This page records a search among 15 films with (110) faces for an ionisation energy of 5.9 eV (tolerance 0.1 eV). Calculations were done one by one with r2SCAN in the unnamed plane-wave code.

From earlier calculations I have the band gap for every candidate:

<table>
<tr><th>candidate</th><th>crystal structure</th><th>film</th><th>band gap (eV)</th></tr>
<tr><td>GaN(110)</td><td>zinc blende</td><td>11.1 Å</td><td>1.9</td></tr>
<tr><td>Mg2SbN3(110)</td><td>Cmc2_1</td><td>5.1 Å</td><td>1.1</td></tr>
<tr><td>LiF(110)</td><td>rock salt</td><td>4.3 Å</td><td>6.5</td></tr>
<tr><td>MgSiP2(110)</td><td>I-42d</td><td>4.1 Å</td><td>1.7</td></tr>
<tr><td>Ga2GeTe(110)</td><td>I-42d</td><td>16.8 Å</td><td>0.8</td></tr>
<tr><td>BeO(110)</td><td>P4_2/mnm</td><td>11.4 Å</td><td>6.1</td></tr>
<tr><td>ZrGeTe4(110)</td><td>Cmc2_1</td><td>7.7 Å</td><td>0.6</td></tr>
<tr><td>K2NaAlF6(110)</td><td>Fm-3m</td><td>8.6 Å</td><td>6.3</td></tr>
<tr><td>Li4HN(110)</td><td>I4_1/a</td><td>8.5 Å</td><td>2.2</td></tr>
<tr><td>NbBiO4(110)</td><td>Cmc2_1</td><td>7.6 Å</td><td>2.9</td></tr>
<tr><td>YPO4(110)</td><td>I4_1/amd</td><td>4.9 Å</td><td>5.1</td></tr>
<tr><td>InAs(110)</td><td>zinc blende</td><td>6.5 Å</td><td>0.7</td></tr>
<tr><td>HfTiNi2Sn2(110)</td><td>Pmn2_1</td><td>3.8 Å</td><td>0.2</td></tr>
<tr><td>BeSnAs2(110)</td><td>I-42d</td><td>11.9 Å</td><td>0.6</td></tr>
<tr><td>Sr2HfSiO6(110)</td><td>Fm-3m</td><td>10.9 Å</td><td>1.8</td></tr>
</table>

Among films with (110) faces, a larger band gap has mostly gone with a higher ionisation energy in earlier results, so I let that guide which candidate to try.

For BeO(110), the first one I calculated, the ionisation energy is 7.4 eV.

To bring the value down I chose NbBiO4(110), with a smaller band gap (2.9 eV). It gives 7.0 eV.

Above the target, so I went to a smaller band gap. Mg2SbN3(110) (1.1 eV) gives 5.4 eV.

From a linear estimate over the last two runs, the band gap should be about 1.7 eV. The closest remaining candidate is MgSiP2(110) at 1.7 eV, which gives 5.9 eV.

This is the crystal I was looking for, so the search ends here.